Which of 13 crystals of space group Cm that contain arsenic has a volume per atom of 27.36 Å³, to within 0.60 Å³? To answer this, candidates are calculated one after another with MACE-MPA-0, using MACE.

The known values of mean atomic mass for the candidates are collected in the table below.

```
candidate,mean atomic mass (u)
AlGa3AsPN2,46.26
Ga3InAs2P2,66.97
YAs3O8,36.81
Al2InAs3,65.59
Al6AsPN4,26.98
AlGa2Sb2As,80.81
AlGa2In2Sb3As2,91.12
AlIn2TlSbAs3,100.94
TaNbWAsP2,99.09
AlIn3As4,83.89
TaNbAs3P,88.27
Co3Ni3As4P2,59.54
GaIn5As2N4,70.81
```

Within crystals of space group Cm that contain arsenic, earlier results suggest that the volume per atom is mostly larger where the mean atomic mass is higher. The candidates are chosen with this in mind.

The search started from GaIn5As2N4, for which the calculated volume per atom is 18.78 Å³. As the value is too low, the search moved to a higher mean atomic mass, taking AlIn2TlSbAs3 (100.94 u). The outcome was 29.87 Å³. A linear estimate from the last two results suggests a mean atomic mass of roughly 94.12 u. The closest remaining candidate is AlGa2In2Sb3As2, with 91.12 u, whose calculation yielded 29.65 Å³. Since the value exceeds the target, the next candidate was chosen with a lower mean atomic mass. This is AlIn3As4, at 83.89 u, and the result was 28.02 Å³. From a linear estimate through the last two points, a mean atomic mass of about 80.96 u is expected to meet the target. AlGa2Sb2As, with 80.81 u, lies closest, and it gave 27.74 Å³. This crystal meets the requirement, and the search is accordingly closed.